The aim was to find the biaxial strain in the (001) plane at which the mean nearest-neighbour distance of ZrTi3Si4 (Cc) reached 2.4842 Å, within 0.0020 Å. Calculations with PET-MAD-S 1.6 in UPET were used. Runs were possible only at -0.75, 0, +0.75 and +1.5 %.

Run 1 was made at 0 % and gave 2.4880 Å. The last value came out too high. As stretching a crystal usually moves its atoms apart, the appropriate side was clear, and -0.75 % produced 2.4791 Å. Between -0.75 % and 0 %, adjacent among the available settings, the result passed through 2.4842 Å. Neither run was within the tolerance, however. The best was 0 % (2.4880 Å). Linear interpolation placed the target at roughly -0.32 %.